To identify which of 9 crystals that contain palladium has a volume per atom of 13.327 Å³ within 0.200 Å³, we compute the volume per atom of individual candidates sequentially with r2SCAN in the unnamed plane-wave code.

The following table gives the known mean atomic mass for all candidates.

| candidate | structure | mean atomic mass (u) |
|---|---|---|
| Na2PdH2 | I4/mmm | 30.9 |
| FeNiPd2 | P4/mmm | 81.8 |
| PdPtSi | P-62m | 109.9 |
| Ni5Cu4Pd3Sn4 | Pmmm | 83.9 |
| LiPd | WC type | 56.7 |
| Pd2Mo | I4/mmm | 102.9 |
| TaNbPd2 | Pmma | 121.7 |
| Pd3GePb2 | R-3m | 134.4 |
| AgPdSn | I4/mmm | 111.0 |

Earlier results for crystals that contain palladium show that those with a higher mean atomic mass mostly also have a larger volume per atom. This tendency guides the choice of candidates. The initial candidate, Pd2Mo, returns a volume per atom of 15.086 Å³. The result being too high, the search proceeds to Ni5Cu4Pd3Sn4, whose mean atomic mass of 83.9 u is lower. It returns 13.917 Å³. From a straight line through the last two results, a mean atomic mass of about 74.3 u is expected to meet the target. The remaining candidate nearest to this is FeNiPd2, at 81.8 u, giving 13.274 Å³. This crystal is therefore the one sought, and the search ends after three runs.